**Search over the share of Ga replaced by Al for a target density in Ga2Au (antifluorite)**

Objective: the share of Ga replaced by Al at which Ga2Au (antifluorite) has a density of 8.61 g/cm³, to within 0.10 g/cm³. Method: SevenNet-l3i5 as implemented in SevenNet 0.13.0. Calculations are available only at the following settings: 0, 25, 62.5, 87.5 and 100 %.

Starting at 25 %, the calculation returns 8.90 g/cm³.

Since the value is too high and its dependence on the setting is unknown, a second point at 87.5 % is calculated: 7.74 g/cm³.

The target lies between the results at 25 % and 87.5 %. The intermediate setting 62.5 % gives 8.23 g/cm³.

The target of 8.61 g/cm³ falls between the results of the adjacent settings 25 % and 62.5 %, and neither result lies within the tolerance, so no setting qualifies. The best available is 25 %, giving 8.90 g/cm³. Interpolating linearly gives an estimate of about 41 %.